Target net spin moment per atom of CoNi6Pt (P4/mmm): scan over share of Ni replaced by Cu

This search looked for the share of Ni replaced by Cu at which CoNi6Pt (P4/mmm) had a net spin moment per atom of 0.528 μB, within 0.070 μB. All runs used PBE in the unnamed plane-wave code. Runs were limited to 0, 16.7, 66.7, 91.7 and 100 %, and the answer was sought among these settings only.

Starting at 0 %, the calculation returned 0.779 μB. The opening run sat at one end of the range of settings, and its result was too high. That left settings on one side only, and the run at 66.7 % that followed gave 0.320 μB. A linear estimate from the last two runs put the target at about 36.5 %, so we ran at 16.7 %, the closest setting available. It gave 0.648 μB. We found no available setting that gave 0.528 μB within the tolerance. The target fell between the results of the adjacent settings 16.7 % and 66.7 %, with 16.7 % the closer at 0.648 μB. A linear estimate put the crossing near 35.0 %.